Among 9 films with (001) faces that contain tungsten, the aim was to find one with a surface energy of 5.6 J/m² within 0.2 J/m². The surface energy was calculated for one candidate at a time with SevenNet-l3i5 in SevenNet 0.13.0. For each candidate, the mean nearest-neighbour distance was already available from earlier calculations and is listed here.

\begin{tabular}{lrrr}
\hline
candidate & crystal structure & film & mean nearest-neighbour distance (Å) \\
\hline
CuW(001) & Cmme & 8.0 Å & 2.60 \\
W3Si4Ge2(001) & C2/m & 13.7 Å & 2.57 \\
WSi2(001) & I4/mmm & 7.8 Å & 2.66 \\
W(001) & bcc & 11.1 Å & 2.70 \\
ZnWO4(001) & P2/c & 10.0 Å & 1.88 \\
ReW2(001) & Fmmm & 19.9 Å & 2.69 \\
WMo2Si2Ge4(001) & C2/m & 6.2 Å & 2.57 \\
Ti2NbWO8(001) & Immm & 3.4 Å & 1.98 \\
NiWO4(001) & P2/c & 5.0 Å & 1.83 \\
\hline
\end{tabular}

Candidates were selected using the trend found earlier for films with (001) faces that contain tungsten: a larger mean nearest-neighbour distance mostly came with a higher surface energy.

The initial candidate, ZnWO4(001), gave a surface energy of 0.9 J/m².

The result was too low, so a crystal with a larger mean nearest-neighbour distance was chosen next: W(001), with a mean nearest-neighbour distance of 2.70 Å. It gave 5.7 J/m².

This crystal was therefore the one sought, and the search ended.